For Ge2TeSeS2 (single layer), the biaxial strain in its plane is varied until the mean nearest-neighbour distance is 2.5007 Å within 0.0010 Å. Each run is a MACE-MPA-0 calculation in MACE. The settings open to us are limited to -1.6, -0.8, 0, +0.8 and +1.6 %.

A first calculation at 0 % yields 2.5168 Å.

Current result too high, and stretching a crystal usually moves its atoms apart, so the search moves to -0.8 %. Result: 2.5084 Å.

Following a straight line through the last two runs, about -1.53 % should hit the target. At -1.6 %, the nearest setting available, the result is 2.5007 Å.

This is within the tolerance, so the search ends.